Which of 8 crystals of space group R3m has an effective electron mass of 0.48 mₑ, within 0.01 mₑ? Candidates are calculated one at a time with LDA using GPAW 26.7.0. The input structures had been relaxed with PBE. Previously calculated values of the band gap are shown below. Each row is one candidate.

```
candidate  band gap (eV)
Cu3TeS3Cl          0.506
ZnPb3Se3S          0.783
ZnSiN2             0.637
AlBSbAs            0.713
CdPbTeS            0.596
ZnBe3Se3S          2.488
TaCu3SeS3          1.729
ZrSiC2             0.940
```

The choice of candidate relies on earlier results for crystals of space group R3m. In those results, the effective electron mass is mostly larger where the band gap is larger.

The first candidate is ZnSiN2. Its effective electron mass comes out as 0.22 mₑ. The value falls short of the target. The search moves to a larger band gap. TaCu3SeS3 has 1.729 eV and gives 1.09 mₑ. The linear estimate for the band gap is about 0.963 eV. Of the remaining crystals, ZrSiC2 is closest, at 0.940 eV. The value is 0.48 mₑ. This crystal is the one that was searched for.